The question for La2AlRuO6 (P4/mmm) is which pressure puts its mean nearest-neighbour distance at 2.0486 Å, allowing 0.0010 Å either way. We find out with PBEsol calculations in VASP. The settings available for the runs were 0, 2.5, 5 and 7.5 GPa, and no others.

Starting with 5 GPa, we get 2.0412 Å.

The value so far is too low. Since pressure usually brings the atoms closer together, the next setting should lie on the side that corrects this, so we try 2.5 GPa, which gives 2.0488 Å.

That is close enough to the target of 2.0486 Å, and the search stops after two runs.